**Selection of a crystal of prescribed minimum direct gap from crystals that contain gallium**

Sequential r2SCAN+rVV10 calculations in VASP 6.6.1 are used to identify, among 12 crystals that contain gallium, a crystal with a minimum direct gap of 2.044 eV within 0.060 eV. Input structures were relaxed with r2SCAN+D3(BJ) in a separate step. For guidance, the already known mean atomic mass of the candidates is tabulated below.

| candidate | structure | mean atomic mass (u) |
|---|---|---|
| Ga7InSe8 | P3m1 | 77.2 |
| GaInS2 | P-6m2 | 62.2 |
| GaIn3Se3S | P3m1 | 85.4 |
| Ga5InSe6 | Cm | 78.1 |
| GaInSeS | R3m | 73.9 |
| Ga8Te4Se3S | P3m1 | 83.6 |
| GaS | R-3m | 50.9 |
| GaB4As2N3 | Cm | 30.5 |
| GaS | R3m | 50.9 |
| GaInTeSe | P6_3mc | 97.8 |
| Al2GaTe3 | C2/m | 84.4 |
| GaSe | P6_3mc | 74.3 |

Earlier results for crystals that contain gallium show that a higher mean atomic mass mostly accompanies a smaller minimum direct gap. This trend guides the choice of candidates. The first candidate, Ga7InSe8, gives a minimum direct gap of 1.226 eV. The value falls short of the target. GaS (R-3m), whose mean atomic mass is lower at 50.9 u, is calculated next. It gives 2.061 eV. With this result, the crystal matching the target of 2.044 eV is found.